The task is to find the biaxial strain in its plane that gives GeSnSe4 (single layer) an electron affinity of 5.819 eV, to within 0.006 eV. The runs use LDA in VASP. Calculations are available only at the following settings: 0, +0.8, +1.6 and +2.4 %.

A first calculation at 0 % yields 5.691 eV. The opening run took the outermost setting and fell short of the target. This leaves a single direction open. Moving to +1.6 % gives 5.777 eV. The last two runs, joined by a straight line, point to about +2.38 %. The run at +2.4 %, the nearest setting, gives 5.818 eV. This meets the target: at +2.4 % the value is 5.818 eV, after three runs.